## The biaxial strain in the (0001) plane that gives TaNbCo4 (R-3m) a chosen mean nearest-neighbour distance

The mean nearest-neighbour distance of TaNbCo4 (R-3m) should come to 2.487 Å, within 0.002 Å. The biaxial strain in the (0001) plane that achieves this is sought with MACE-MPA-0 in MACE 0.3.16. The available settings are 0, +1.5, +3 and +4.5 %, and nothing in between can be run.

At +1.5 %, the first result is 2.501 Å.

Above target. A second run at +3 % is needed to see the direction, and it gives 2.486 Å. Here the search ends, since the result is within the tolerance.